This study seeks the share of Al replaced by Ga that brings the band gap of AlCdSbTe (R3m) to 0.596 eV, within 0.050 eV, by means of PBEsol calculations with the unnamed plane-wave code. The set of settings at which runs were possible comprises 0, 33.3, 66.7 and 100 % and no others.

The search starts at 100 % and returns 0.000 eV. A result that is too low at the outermost setting leaves only one direction open. The subsequent run therefore used 66.7 %, for which the value was 0.264 eV. A linear estimate from the last two runs gives about 25 %. The nearest setting that can be used is 33.3 %, yielding 0.618 eV. With this result inside the tolerance, the search is complete after three runs in total.